Selecting from crystals that contain titanium by formation energy

The question is which of 10 crystals that contain titanium reaches a formation energy of -2.63 eV/atom, with a tolerance of 0.10 eV/atom. Candidates are calculated individually with PBEsol in VASP. Earlier calculations give the mean nearest-neighbour distance for every candidate, as shown in the following table.

| candidate | mean nearest-neighbour distance (Å) |
|---|---|
| BaCaTi2O6 (Pm) | 2.0230 |
| HfTiV2O8 (P1) | 1.8758 |
| ZrHfTiN3 (Imm2) | 2.1873 |
| TiAl4W (Fdd2) | 2.6368 |
| Ti2MnNiO6 (R3) | 1.9059 |
| TiNi2Ag (Heusler) | 2.5676 |
| Ba2TiSnO6 (P4/mmm) | 2.1676 |
| TiCuMo (P4/nmm) | 2.6108 |
| SrTi2PbO6 (P4mm) | 2.0381 |
| Hf3Ti3N4O6 (Cm) | 1.9710 |

To steer the search, the trend from earlier results for crystals that contain titanium is used. Where the mean nearest-neighbour distance is larger, the formation energy is mostly higher as well.

The first calculation, for TiNi2Ag, yields a formation energy of -0.16 eV/atom. Above target. Next is Hf3Ti3N4O6, chosen for its smaller mean nearest-neighbour distance (1.9710 Å), with the result -2.66 eV/atom. This is within the tolerance. The search ends after two runs with this crystal.